Among 14 crystals that contain scandium, I searched for the one whose band gap is 1.57 eV, with a tolerance of 0.20 eV. I calculated the band gap for each candidate in turn using r2SCAN+rVV10 in VASP. The atomic positions and cell shapes come from a relaxation that I had done before with PBEsol.

Before calculating anything, I listed the known mean atomic mass of every candidate.

| candidate | mean atomic mass (u) |
|---|---|
| ScAlB2N4 (P3m1) | 18.7 |
| ScInS3 (P6_3/mmc) | 51.2 |
| Sc2SbAs (P4/mmm) | 71.6 |
| LaScO3 (P6_3/mmc) | 46.4 |
| ScNi5 (P6/mmm) | 56.4 |
| YScO3 (P3m1) | 36.4 |
| ScAl2GaN4 (Cm) | 28.1 |
| ScZnAlO4 (R3m) | 28.8 |
| ScTi6W (P-6m2) | 64.5 |
| Sc2PBr (P4/mmm) | 50.2 |
| ScGaP2 (R-3m) | 44.2 |
| ScGaSb2 (R-3m) | 89.5 |
| Sc3AlN4 (Imm2) | 27.2 |
| ScInN2 (C2/m) | 46.9 |

Earlier results for crystals that contain scandium show that those with a higher mean atomic mass mostly have a smaller band gap. I used this to guide my choice. My first calculation was for ScAl2GaN4, with a result of 3.53 eV. This was too high, so I chose a crystal with a higher mean atomic mass next: ScInS3, whose mean atomic mass is 51.2 u. It gave 1.23 eV. A linear estimate from the last two results pointed to a mean atomic mass of about 47.8 u. I picked ScInN2, with 46.9 u, as the closest remaining crystal and obtained 1.58 eV. I took this crystal as the answer, having made three runs.